### Finding the strain along [001] under uniaxial stress at which HfN (rock salt) reaches a target mean nearest-neighbour distance

Here the strain along [001] under uniaxial stress is varied until the mean nearest-neighbour distance of HfN (rock salt) comes to 2.2525 Å, allowing 0.0005 Å either way. Each run is an r2SCAN calculation in the unnamed code. Runs can be set up at 0, +1, +2 and +3 %, but not at any setting other than these.

A first run at 0 % comes out at 2.2628 Å. At an end of the range, the first value was too high. There is nothing further out to try, so the search steps inward to +1 %, where the value is 2.2590 Å. Drawing a straight line through the last two points puts the target near +2.7 %. I used +3 %, the closest available setting, and got 2.2523 Å. That counts as a match for the target, and the search is finished after three runs.